The question was at which biaxial strain in the (001) plane the volume per atom of Ge2Sn2Se3S (Pm) reaches 25.785 Å³, within 0.080 Å³. I answered it with r2SCAN+rVV10 calculations in the unnamed code. Runs are possible at -1.5, 0, +1.5 and +3 % and at no setting in between.

I started at 0 %, which gave 24.803 Å³. With the current value too low, and given that stretching a crystal usually gives it more volume, the sensible next step was +1.5 %. It produced 25.328 Å³. A straight line through the last two runs reaches the target at about +2.8 %. The nearest setting available is +3 %, which gave 25.806 Å³. With that, the target of 25.785 Å³ is met within the tolerance, and the search is done.